At which pressure does the lattice parameter c of AlIn3Cu4O8 (P2/m) reach 11.683 Å, within 0.003 Å? Calculations with PET-OMat-S in UPET answer this. Calculations are available only at the following settings: 0, 2, 4 and 6 GPa.

Starting at 0 GPa, we find 11.742 Å. It helps here to recall that pressure usually shortens the lattice parameters. The value obtained so far is too high, so the next run uses 4 GPa, on the side this indicates, and yields 11.701 Å. Drawing a straight line through the last two results, we expect the target at about 5.8 GPa. The closest setting we can use is 6 GPa. It gives 11.684 Å. With this result inside the tolerance, the search is complete. It took three runs.